This search goes through 14 films that contain selenium for an electron affinity of 3.067 eV, within 0.060 eV. HSE06@PBE calculations in GPAW 26.7.0 treat one candidate at a time. Structures had been relaxed with PBE before these calculations. Below is the band gap for each candidate, as found in earlier calculations.

```
candidate            crystal structure                     film  band gap (eV)
ZnCd2SeS2(11-20)                  P3m1                    4.1 Å           3.08
Te5Se(100)                          P2                   11.6 Å           0.68
MgZnSeS(11-20)                    P3m1                    4.0 Å           4.10
Ge3TeSeS(010)                       Cm                    6.0 Å           1.06
SnSe2(110)                       I-42d                   22.3 Å           1.96
Zn3TeSeS(010)                       Cm                    8.2 Å           2.90
Cd3TeSeS(010)                     Imm2                    6.6 Å           1.91
BiSbSe3(100)                      Pnma                    5.8 Å           1.45
K6Au6Ge3Te4Se8(010)                  –  10 Å, Te at the surface           2.01
SnPbTeSe(11-20)                    R3m                    4.5 Å           1.58
BaSe(110)                    rock salt                    9.4 Å           2.83
Pb3TeSeS(010)                     Imm2                    9.5 Å           1.20
Zn2CdSe2S(010)                      Cm                    6.1 Å           2.74
ZnSe(110)                  zinc blende                   14.2 Å           2.53
```

Earlier results for films that contain selenium suggest that a larger band gap usually comes with a smaller electron affinity. The search uses this.

K6Au6Ge3Te4Se8(010) comes first. Its electron affinity is 3.561 eV. Too high. Next comes ZnSe(110), with a larger band gap of 2.53 eV. Result: 3.839 eV. ZnSe(110) breaks the rule of thumb by moving away from the target. The band gap is not the only factor. The search continues from here. Since the value is too high, ZnCd2SeS2(11-20) is tried next for its larger band gap of 3.08 eV. It gives 3.569 eV. By a straight line through the two latest results, the target lies near a band gap of 4.10 eV. MgZnSeS(11-20), at 4.10 eV, is nearest and gives 3.038 eV. This crystal meets the target of 3.067 eV, and the search ends after four runs.